Screening of films that contain antimony for a target ionisation energy

Which of 14 films that contain antimony has an ionisation energy of 6.15 eV, within 0.06 eV? The ionisation energy is calculated with HSE06 in VASP, one candidate at a time. Structural relaxation was carried out in advance with PBE.

Earlier calculations have given the band gap for every candidate. These values are collected below.

| candidate | crystal structure | film | band gap (eV) |
|---|---|---|---|
| AlGa2Sb2As(010) | Imm2 | 6.4 Å | 0.60 |
| AlIn2Sb3(100) | I-4m2 | 9.2 Å | 1.41 |
| Al4SbAsP2(010) | Cm | 4.1 Å | 2.68 |
| Al5B5Sb2As8(11-20) | – | 9 Å, Sb at the surface | 1.03 |
| Li3LaSbP(11-20) | P3m1 | 8.9 Å | 1.34 |
| Sb4Te3Se3(010) | C2/m | 8.3 Å | 1.47 |
| PbSbBrO2(100) | I4mm | 7.9 Å | 2.76 |
| AlSb(110) | zinc blende | 4.4 Å | 2.08 |
| GaIn2Sb3(010) | Imm2 | 20.7 Å | 0.66 |
| AlGa2SbAs2(010) | Cm | 4.2 Å | 2.24 |
| ZnSnSb2(110) | I-42d | 4.5 Å | 1.05 |
| Ga2InSbAs2(11-20) | P3m1 | 4.3 Å | 1.95 |
| In2SbAs(110) | – | 9 Å, As at the surface | 1.10 |
| TlSbTe2(11-20) | R-3m | 11.2 Å | 0.34 |

For films that contain antimony, a higher ionisation energy has mostly been found together with a larger band gap in earlier results, and candidates are chosen on this basis. Starting with Sb4Te3Se3(010), the result is 5.32 eV. As the value lies below the target, Al4SbAsP2(010) is selected, having a larger band gap of 2.68 eV. It gives 6.15 eV. This is the crystal that was sought, and the search ends after two runs.